This section determines, by calculation with PBE in GPAW, the biaxial strain in its plane that gives HfTeS (single layer) a mean nearest-neighbour distance of 2.677 Å to within 0.001 Å. At settings other than -1, -0.5, 0, +0.5 and +1 %, no runs could be done.

The calculation at 0 % serves as a starting point and gives 2.669 Å. The current result is too low, and stretching a crystal usually moves its atoms apart. This fixes the side on which the next setting is chosen. At +1 % the calculation gives 2.677 Å. This lies within the tolerance, and the search ends after two runs.